Which of 9 crystals of space group Pmmm that contain arsenic has a density of states near the Fermi level of 0.342 states/eV per atom, within 0.010 states/eV per atom? To find out, we run PBE calculations in VASP 6.6.1, one candidate per run.

Each candidate comes with a known mean atomic mass:

```
candidate   mean atomic mass (u)
CaAlCuAs2                   56.1
AlIn3AsP3                   67.4
AlIn3Sb3As                 101.5
AlIn3AsN3                   61.0
Ta3As5                     114.7
CaAlAgAs2                   65.0
ZrHf3AsC3                   92.2
CaLiAlAs2                   44.8
Na3Cu3AsN                   43.6
```

Earlier results for crystals of space group Pmmm that contain arsenic show that those with a higher mean atomic mass mostly have a higher density of states near the Fermi level, so we use that to choose. The search opens with Na3Cu3AsN, with a density of states near the Fermi level of 0.219 states/eV per atom. This undershoots. The search turns to CaAlAgAs2, whose mean atomic mass is higher at 65.0 u. The result is 0.347 states/eV per atom. So the search is over, since this crystal is the one being looked for.